# Screening of crystals that contain gallium for a target mean nearest-neighbour distance

A search is made among 11 crystals that contain gallium for a mean nearest-neighbour distance of 2.6860 Å, within 0.0300 Å. One candidate at a time is calculated, with PET-MAD-S 1.6+D3(BJ) in UPET 0.3.1.

The candidates, with their known mean atomic mass:

```json
[
  {"candidate": "Al3GaIn4Sb8 (I-4m2)", "mean atomic mass (u)": 99},
  {"candidate": "Al2GaAs3 (P3m1)", "mean atomic mass (u)": 58},
  {"candidate": "ScAl2GaO6 (R3)", "mean atomic mass (u)": 26},
  {"candidate": "Ga2InSb3 (P3m1)", "mean atomic mass (u)": 103},
  {"candidate": "Al5GaN6 (P31m)", "mean atomic mass (u)": 24},
  {"candidate": "Ga2In2TeSeS2 (P31m)", "mean atomic mass (u)": 80},
  {"candidate": "Ga2SeS (P6_3mc)", "mean atomic mass (u)": 63},
  {"candidate": "GaB3N4 (Imm2)", "mean atomic mass (u)": 20},
  {"candidate": "Ga2PN (P-4m2)", "mean atomic mass (u)": 46},
  {"candidate": "Ga3InN4 (P3m1)", "mean atomic mass (u)": 48},
  {"candidate": "GaInAsP (P3m1)", "mean atomic mass (u)": 73}
]
```

The choice was guided by earlier results for crystals that contain gallium: where the mean atomic mass is higher, the mean nearest-neighbour distance is mostly larger as well. A first calculation, for GaB3N4, gives 1.5017 Å. The value lies below the target. A higher mean atomic mass is therefore sought, and Ga2InSb3, at 103 u, gives 2.6799 Å. The crystal sought has been found.